**Search over strain along [1-100] under uniaxial stress for a prescribed density in GeSb2Te4 (R3m)**

The aim is to find the strain along [1-100] under uniaxial stress at which the density of GeSb2Te4 (R3m) equals 6.258 g/cm³ to within 0.006 g/cm³. Calculations were performed with rev-vdW-DF2 in VASP 6.6.1. The computed settings are restricted to -3, -1.5, 0, +1.5 and +3 %.

The search starts at 0 %, with a result of 6.289 g/cm³. The result is too high. The side of the next step is fixed by the fact that stretching a crystal usually lowers its density, and the run at +1.5 % gave 6.261 g/cm³. The deviation from the target of 6.258 g/cm³ is within the tolerance, and the search ends after two runs.